The question addressed here is at which strain along [11-20] under uniaxial stress the uniaxial stress of HfSnS4 (P-3m1) reaches 1.297 GPa, within 0.100 GPa, and it is answered by PBE+D3(BJ) calculations in the unnamed plane-wave code. Calculations are available only at -1, -0.5, +0.5 and +1 %, so the answer can be given only in terms of these settings.

The first run, at -1 %, gives -1.316 GPa.

The present value is too low. Given that more stretching needs more tensile stress, the appropriate step is towards +0.5 %, and the run at that setting returned 0.625 GPa.

From a straight line through the last two results, the target should be reached at about +1.02 %, and the run at the nearest available setting, +1 %, yields 1.231 GPa.

No further calculation is required, as this result already lies within the tolerance.